## Searching among films that contain sulfur for a crystal with a chosen electron affinity

Among 14 films that contain sulfur, one with an electron affinity of 1.798 eV within 0.100 eV is sought. The calculations use SCAN in VASP, one candidate at a time. Relaxation of the structures had been done with r2SCAN before this step.

Each candidate's band gap, taken from earlier calculations, appears in the following table.

```
candidate         crystal structure    film  band gap (eV)
CdPb4Te4S(11-20)                R3m   4.4 Å            1.4
Zn2TeS(11-20)                   R3m   6.1 Å            2.2
AgGaS2(110)                   I-42d   8.2 Å            2.1
CdS(10-10)                 wurtzite  14.3 Å            1.7
Li2SO4(001)                  P2_1/c   7.9 Å            6.5
KYS2(11-20)                    R-3m   6.1 Å            2.2
SrS(110)                  rock salt  16.9 Å            2.5
MgCd2S3(010)                   Imm2  18.4 Å            2.3
Cd2HgTe2S(010)                 Imm2   4.5 Å            1.6
Cd3SeS2(010)                   Imm2  12.6 Å            1.6
Hg3TeS2(11-20)                 P3m1   8.8 Å            0.8
CsCrS2(11-20)                  R-3m   7.3 Å            0.9
Ag2SO4(010)                    Fddd  14.2 Å            1.6
Zr2HfS6(10-10)                P-3m1   8.1 Å            1.6
```

For films that contain sulfur, earlier results indicate that electron affinity mostly falls where band gap is larger. The search uses this to pick candidates.

Starting with CdPb4Te4S(11-20), the calculation gives 3.662 eV.

Since the result is above the target, SrS(110) is chosen next for its larger band gap of 2.5 eV. Its result is 1.804 eV.

Being within the tolerance, this crystal concludes the search.